This search asks which biaxial strain in the (001) plane gives MoB (Cmcm) a strain normal to the plane of -0.616 %, with a tolerance of 0.100 %. The answer comes from a series of calculations with MACE-MPA-0 in MACE. Only -1.6, -0.8, +0.8 and +1.6 % are available as settings for the runs, and any answer must be chosen from among them.

At -0.8 %, the starting point of the search, the result is 0.625 %.

With a value that is too high, we can use what physics tells us to pick the next setting. In this case a crystal that is stretched in a plane usually gets thinner across it, which points toward +0.8 %, and that setting gives -0.598 %. The result lies within the tolerance, which means the search is finished. Reaching -0.616 % took two runs.